Using the unnamed code with LDA, we search for the shear strain ε_xy at which the band gap of SiC (zinc blende) equals 1.15 eV, allowing 0.01 eV. Runs can be performed at 0, +0.29, +0.57, +0.86, +1.14, +1.43, +1.71 and +2 %, but not at any intermediate setting.

Starting at 0 %, we obtain 1.30 eV.

A value that is too high at an end setting leaves only one direction open. Moving that way, we try +1.14 % next and find 1.15 eV. This lies within the tolerance, which completes the search.